At what pressure does CaO (rock salt) have a change in volume per atom of -9.88 %, within 0.30 %? This is determined by calculation, using LDA in CP2K. For this study, calculations are possible at 4, 8, 12 and 16 GPa and at no other setting.

Starting at 8 GPa, the value obtained is -5.56 %. The value is above the target. With only one point the direction is unknown, so we tried 16 GPa, which gives -9.83 %. The value falls within tolerance, which concludes the search after two runs.